Band gap of SnSe (single layer) as a function of biaxial strain in its plane

For SnSe (single layer), the biaxial strain in its plane is sought that gives a band gap of 0.878 eV, with a tolerance of 0.006 eV. All runs use PBE in FLEUR. Only the settings -0.75, 0, +0.75 and +1.5 % are available for the calculations.

At 0 % the first result is 0.791 eV.

The result lies below the target. A single run cannot indicate the direction of change, so a second is made at -0.75 %, returning 0.748 eV.

A straight line through the last two runs reaches the target at about +1.52 %. The nearest available setting is +1.5 %, which gives 0.877 eV.

This meets the target of 0.878 eV within the tolerance, and the search stops here.